Screening crystals that contain zirconium for a target formation energy

Which of 13 crystals that contain zirconium has a formation energy of -1.93 eV/atom, within 0.10 eV/atom? The candidates were calculated one at a time with PBEsol in GPAW 26.7.0 to answer this. For each candidate, the volume per atom is already known from previous calculations and is shown below.

\begin{tabular}{lr}
\hline
candidate & volume per atom (Å³) \\
\hline
Zr2NbRu3Si3 (Amm2) & 15.212 \\
ZrHfN2 (R-3m) & 11.591 \\
CaZr2PbO6 (Pmm2) & 14.107 \\
ZrHfAlPt (F-43m) & 17.627 \\
Zr2SiGe3 (Cm) & 17.370 \\
ZrHfSi2O8 (P422) & 9.642 \\
ZrTi2NiSi4 (Pm) & 15.052 \\
ZrTi2 (I4/mmm) & 18.422 \\
Sr3Zr3Co2Ni2 (Cm) & 22.910 \\
ZrTi2Pb3O9 (Pm) & 13.161 \\
Zr3Hf (P-6m2) & 22.222 \\
ZrSiO4 (I4\_1/amd) & 10.924 \\
ZrHfGe2O8 (I-4) & 10.375 \\
\hline
\end{tabular}

Since earlier results for crystals that contain zirconium mostly pair a larger volume per atom with a higher formation energy, candidates were chosen with this in mind. The search begins with Sr3Zr3Co2Ni2, which gives a formation energy of 0.11 eV/atom. The value is too high, which points to a crystal with a smaller volume per atom, and Zr2NbRu3Si3, whose volume per atom is 15.212 Å³, yields -0.88 eV/atom. Being too high, the result leads to ZrHfN2, a candidate with a smaller volume per atom of 11.591 Å³. Its calculation gives -1.94 eV/atom. This crystal meets the target within the tolerance and ends the search.